Goal: an effective hole mass of 2.4 mₑ, within 0.1 mₑ, among 16 crystals that contain fluorine. Candidates are calculated singly with r2SCAN in VASP. From earlier calculations, the candidates have the following band gaps:

```
candidate   structure  band gap (eV)
ScAg3Cl4F2     I4/mmm          3.030
Rb2HgF4        I4/mmm          2.351
CsKH2F4          I422          7.292
Hg2IF            I4mm          2.233
LaTeF          P6_3mc          1.860
NaF         rock salt          7.366
MnTl4SnF12       R-3m          2.814
NaAsF4           R-3m          4.290
Cs3Cd2PbF9      P-3m1          3.849
CsBiF4           R-3m          5.184
ZnF2           P6_222          4.817
RbBiF4           R-3m          5.220
Ca2AsF          P-3m1          0.374
Ag2ClF         P4/mmm          0.658
Pb2OF2           Cmmm          1.894
Li5Cl2F3         R-3m          5.579
```

For crystals that contain fluorine, earlier results link band gap and effective hole mass: where the band gap is larger, the effective hole mass is mostly larger. This trend guides the choice.

Starting with Ag2ClF, the effective hole mass comes out as 0.6 mₑ.

The result is too low. With a larger band gap of 4.817 eV, ZnF2 is next and gives 2.0 mₑ.

A straight line through the last two results puts the target at a band gap of about 6.005 eV. Of the remaining candidates, Li5Cl2F3 comes nearest, at 5.579 eV, and gives 0.9 mₑ.

The step to Li5Cl2F3 went the wrong way, contrary to the rule of thumb. The band gap is only part of the picture. We're below the target, so we pick NaF, whose band gap of 7.366 eV is larger. That gives 2.4 mₑ.

The match is within the tolerance, so the search over crystals is complete.